We set out to find which biaxial strain in the (010) plane gives PdPt3Si2 (Amm2) a density of 14.68 g/cm³, within 0.02 g/cm³, by calculating with PBEsol in VASP 6.6.1. The calculations can only be run at a fixed set of settings, however: -2, -1, 0, +1 and +2 %.

The first run, at 0 %, gives 14.49 g/cm³. At this point the value is too low. It is well established that stretching a crystal usually lowers its density, so -1 % is the sensible next step. It gives 14.58 g/cm³. If the last two results are joined by a straight line, the target lies at about -2.1 %. The nearest setting available, -2 %, gives 14.67 g/cm³. This falls within the tolerance of the target, and the search ends after three runs.